# Selecting from films with (11-20) faces that contain tellurium by work function

Using PBEsol in VASP, we calculate the work function of 9 films with (11-20) faces that contain tellurium one after the other until one reaches 5.276 eV within 0.040 eV. For each candidate, the mean nearest-neighbour distance is already known from previous calculations. The table collects these values.

| candidate | crystal structure | film | mean nearest-neighbour distance (Å) |
|---|---|---|---|
| PtTe(11-20) | R-3m | 4.0 Å | 2.4839 |
| ZrTe(11-20) | NiAs type | 5.5 Å | 2.8183 |
| MnPdTe2(11-20) | P-3m1 | 8.3 Å | 2.6559 |
| FeTe(11-20) | NiAs type | 8.0 Å | 2.5011 |
| InAgTeS(11-20) | R3m | 5.9 Å | 2.6156 |
| Bi2TeSe(11-20) | R-3m | 9.4 Å | 2.8916 |
| ZnCoTe2(11-20) | R3m | 6.2 Å | 2.4727 |
| ZnCuTe2(11-20) | P3m1 | 4.1 Å | 2.4655 |
| BiSbTe(11-20) | P3m1 | 4.4 Å | 2.8971 |

The choice of the next candidate follows a trend seen in earlier results for films with (11-20) faces that contain tellurium: a larger mean nearest-neighbour distance mostly comes with a smaller work function. The search starts with ZrTe(11-20). Its work function is 3.731 eV. We are below the target and move to ZnCuTe2(11-20), whose mean nearest-neighbour distance of 2.4655 Å is smaller. This gives 5.283 eV. Here the result agrees with the target of 5.276 eV, which identifies this crystal as the one sought.